## Which biaxial strain in the (0001) plane gives Mo2TeSe3 (P3m1) the wanted mean nearest-neighbour distance

This search looks for the biaxial strain in the (0001) plane that gives Mo2TeSe3 (P3m1) a mean nearest-neighbour distance of 2.5562 Å, within 0.0006 Å. Each run is a calculation with PBE+D3(BJ) in GPAW. Runs were possible at a fixed set of values, namely -1, -0.5, 0, +0.5 and +1 %.

The first run, at 0 %, gives 2.5595 Å.
The result is too high. Basic physics says that stretching a crystal usually moves its atoms apart. This makes -0.5 % the sensible next setting. It returns 2.5563 Å.
This result is close enough to the target of 2.5562 Å. The search is over after two runs.